Question: which of 11 crystals that contain selenium has a density of 8.95 g/cm³, within 0.10 g/cm³? The density is calculated for one candidate at a time with rev-vdW-DF2 in VASP.

Known values of mean atomic mass for all candidates are given in the following table.

```
candidate           mean atomic mass (u)
PtWSe4 (P3m1)                        116
ReWSe4 (P2_1/m)                      114
Bi2SeSCl2 (Pmc2_1)                   100
Pt2SnSe4S2 (C2)                       99
AlGe2SbSe5 (P3m1)                     77
VSnSe4 (P2/m)                         81
Ge4Sn4Se7S (P1)                       84
In4SeS3 (P1)                          79
Zr2TeSeS2 (Pm)                        76
Sn2TeSe2S (P3m1)                      93
Re4Te5Se3 (Pm)                       135
```

For crystals that contain selenium, earlier results link a higher mean atomic mass to a higher density in most cases. The choice of candidates follows that trend.

Run 1: Re4Te5Se3, with 9.53 g/cm³. That is too high, so a crystal with a lower mean atomic mass is next: PtWSe4, with a mean atomic mass of 116 u. It gives 8.89 g/cm³. That matches the target of 8.95 g/cm³, and the search ends after two runs.